**Single layers that contain bromine with a given band gap**

The band gap of 10 single layers that contain bromine is calculated one by one with PBEsol in VASP until one comes to 2.0 eV within 0.1 eV.

Earlier calculations provide the mean nearest-neighbour distance for all candidates, as shown here.

\begin{tabular}{lr}
\hline
candidate & mean nearest-neighbour distance (Å) \\
\hline
ZnGeBr6 & 2.50 \\
InBiBr6 & 2.71 \\
CdGeBr6 & 2.53 \\
Cr2BrClO2 & 2.10 \\
HgGeBr6 & 2.53 \\
MgCuAsBr & 2.46 \\
ZnSnI5Br & 2.74 \\
Ca2CuBr2O2 & 2.37 \\
Ge4I5Br3 & 2.86 \\
MnBrO & 2.13 \\
\hline
\end{tabular}

In earlier results for single layers that contain bromine, those whose mean nearest-neighbour distance is larger mostly have a larger band gap. The selection follows this rule, restricted to single layers that contain bromine.

The first candidate is ZnSnI5Br, with a band gap of 1.0 eV. Too low: the search moves to a larger mean nearest-neighbour distance, choosing Ge4I5Br3 (2.86 Å). The result is 1.9 eV. This crystal is the one sought, and the search ends after two runs.